My question here is simple: what strain along [11-20] under uniaxial stress brings the density of NiO (R-3m) to 6.75 g/cm³, give or take 0.01 g/cm³? To find out, I ran rigid-ion Morse calculations in LAMMPS 22 Jul 2025. The settings available to me were limited to -1.5, 0, +1.5 and +3 %.

The first calculation, at +1.5 %, comes out at 6.70 g/cm³. So far the value was too low. It is well established that stretching a crystal usually lowers its density, so the next setting to try was 0 %, and it gave 6.75 g/cm³. Since this is within the tolerance, there was no need for another run.